This section asks which of 13 crystals of space group R-3m reaches a c-axis Drude plasma energy of 4.3 eV, to within 0.2 eV. Candidates are calculated one by one with PBE in VASP.

For each candidate, the Fermi velocity is available from earlier calculations. The table that follows gives these values.

```
candidate,mean Fermi velocity (×10⁵ m/s)
RhRu3,5.48
CoNi2Pt,3.04
Al3Cu,10.20
ZrTaSi2,4.27
Ti2CN,5.87
Zr2CN,8.00
Cu3Rh,4.12
ZrTaC2,7.19
Hf2CN,8.93
LiTiS2,3.17
TiAl2Co,2.40
ZrVSi2,2.90
FePd,3.69
```

Within crystals of space group R-3m, earlier results show a trend. Those whose Fermi velocity is higher mostly have a c-axis Drude plasma energy that is higher. This trend guides which candidate is taken next.

1. The search starts with Zr2CN, which gives 6.3 eV.
2. Since the result lies above the target, a crystal with a lower Fermi velocity is taken next: RhRu3, at 5.48 ×10⁵ m/s, which gives 7.6 eV.
3. The rule of thumb fails for RhRu3, whose result moved away from the target. The Fermi velocity does not determine everything. Since the result is too high, TiAl2Co is chosen next for its lower Fermi velocity of 2.40 ×10⁵ m/s. It yields 4.1 eV.

The result meets the target of 4.3 eV within the tolerance. This crystal is the one sought, and the search ends after three runs.